## The volume per atom of InP (wurtzite) as a function of strain along [1-100] under uniaxial stress

Using Vashishta in LAMMPS, I searched for the strain along [1-100] under uniaxial stress that brings the volume per atom of InP (wurtzite) to 25.949 Å³, within 0.020 Å³. The available settings are -1.6, -0.8, 0, +0.8 and +1.6 %. No runs are possible between or beyond these values.

The search began at 0 %, with a result of 25.843 Å³. The current value is too low. Stretching a crystal usually gives it more volume, so I chose +1.6 % as the next setting. It gave 26.018 Å³. Drawing a straight line through the last two results, I expected the target near +0.97 %. The closest setting I could use was +0.8 %, which gave 25.939 Å³. Since this lies within the tolerance, no further runs were needed. The search took three runs in total.

For reference, here are all of these runs in the order they were carried out.

| strain (%) | volume per atom (Å³) |
|---|---|
| 0 | 25.843 |
| 1.6 | 26.018 |
| 0.8 | 25.939 |